## Adjusting biaxial strain in the (0001) plane to set the strain normal to the plane of SrCaCd4Sb4 (P-3m1)

The aim was a strain normal to the plane of 0.4 % for SrCaCd4Sb4 (P-3m1), with a tolerance of 0.1 %, reached by varying the biaxial strain in the (0001) plane. All runs were done in MACE 0.3.16 at the MACE-MPA-0 level. Runs were available for -1, -0.5, +0.5 and +1 %, and only for these.

At +1 %, the starting point, the result was −0.8 %. +0.5 % was run next and gave −0.4 %. It lay on the side indicated by physics, since a crystal that is stretched in a plane usually gets thinner across it and the value so far had been too low. The straight line through the last two points crossed the target at about −0.50 %. At −0.5 %, the nearest setting, the result was 0.4 %. The result lay within the tolerance of the target, so no further runs were made.